Crystals that contain hydrogen: a search on elastic constant C44

We look for a crystal among 8 crystals that contain hydrogen with an elastic constant C44 of 85.4 GPa. A deviation of up to 2.0 GPa is accepted. Each candidate is calculated separately with Quantum ESPRESSO at the LDA level. We already have volumes per atom for all candidates from earlier calculations. They are listed below.

| candidate | volume per atom (Å³) |
|---|---|
| BaHF (half-Heusler) | 18.93 |
| HfH2 (I4/mmm) | 8.30 |
| BaLiH3 (cubic perovskite) | 11.86 |
| VH2 (fluorite) | 5.89 |
| CaH2 (fluorite) | 12.39 |
| LiPbH3 (cubic perovskite) | 10.05 |
| MgH2 (rutile) | 9.71 |
| LiH (rock salt) | 7.47 |

The choice is guided by earlier results for crystals that contain hydrogen. They show that a larger volume per atom mostly comes with a lower elastic constant C44.

Candidate 1 is MgH2. It gives 38.2 GPa.

The result is below the target. The next candidate should have a smaller volume per atom. We take VH2, whose volume per atom is 5.89 Å³, and get 104.7 GPa.

A straight line through the last two points hits the target near a volume per atom of 7.00 Å³. The best remaining match is LiH, at 7.47 Å³. Its result is 51.5 GPa.

The search has stopped without a match. Going by the results so far and the search rule, the wanted crystal should have a volume per atom between 5.89 Å³ and 7.47 Å³. None of the untried candidates falls in that range. The closest result was VH2's, at 104.7 GPa.